### What pressure gives CaC2 (I4/mmm) the wanted density

Aim of these runs: find the pressure at which the density of CaC2 (I4/mmm) comes to 2.431 g/cm³ within 0.030 g/cm³. Method: RPBE, program: GPAW 26.7.0. I can only run the calculations at 0, 5, 10, 15 and 20 GPa.

First run at 0 GPa: 2.099 g/cm³.

The value so far is too low. Since pressure raises the density, I moved to 10 GPa, which gives 2.444 g/cm³. This is close enough to 2.431 g/cm³, and the search ends.